Problem: 10 crystals that contain germanium are candidates for a band gap of 1.09 eV, within 0.06 eV. We calculate them one by one with MS2 in GPAW. The structures had been relaxed beforehand with a different method, r2SCAN. For each candidate, the mean atomic mass is given:

| candidate | structure | mean atomic mass (u) |
|---|---|---|
| ZrTiSi2Ge2 | P2 | 56.75 |
| GeBi2Te2Se2 | I-4m2 | 129.10 |
| Si5Ge7 | R3 | 54.07 |
| GePb2C | P-4m2 | 124.76 |
| NaGeI3 | R3m | 95.26 |
| Si3Ge5 | Cm | 55.93 |
| Ga4GeSb2Te | Fmm2 | 90.33 |
| ZrSi2GeO8 | C2 | 29.00 |
| SiGe5 | P3m1 | 65.21 |
| GeSnO4 | Cmmm | 42.56 |

For crystals that contain germanium, earlier results show that those with a higher mean atomic mass mostly have a smaller band gap, so the choice follows mean atomic mass. Candidate 1 is ZrSi2GeO8, which gives 5.04 eV. This is too high, so a crystal with a higher mean atomic mass comes next: GePb2C, with a mean atomic mass of 124.76 u. It gives 0.00 eV. By a straight line through the last two points, the target needs a mean atomic mass near 104.05 u. NaGeI3, with 95.26 u, is closest among the rest and yields 1.08 eV. Its value matches 1.09 eV within the tolerance, so this is the crystal looked for.